# Searching crystals that contain cobalt for a target formation energy

Which of 11 crystals that contain cobalt reaches a formation energy of 0.10 eV/atom, within 0.02 eV/atom? We answer this with RPA@r2SCAN in VASP, calculating one candidate at a time. Before these calculations, we relax all crystal structures with r2SCAN. The table below lists the mean atomic mass of each candidate, which is already known.

| candidate | structure | mean atomic mass (u) |
|---|---|---|
| CoSn | NiAs type | 89 |
| CoPt2W2Si4 | P3m1 | 103 |
| CoPd2W2Si4 | P3m1 | 84 |
| CoNi2W2Si4 | P3m1 | 73 |
| CoCuAgSn | Pmmm | 87 |
| CoW | P4/mmm | 121 |
| Al3Co2 | P-3m1 | 40 |
| AlCo2Ge2 | P-3m1 | 58 |
| CoGe2 | rutile | 68 |
| CoCuO2 | R-3m | 39 |
| CoGe2 | I4/mcm | 68 |

For crystals that contain cobalt, earlier results link a higher mean atomic mass to a higher formation energy in most cases, and the choice of the next candidate follows this trend.

The first candidate is AlCo2Ge2, with a formation energy of -0.21 eV/atom. Too low, so we choose CoPd2W2Si4, whose mean atomic mass is higher at 84 u. Its result is 0.22 eV/atom. The last two results, joined by a straight line, point to a mean atomic mass of about 77 u. Of the candidates left, CoNi2W2Si4 lies closest with 73 u. It gives 0.09 eV/atom. This is the crystal the search looks for, so the search stops.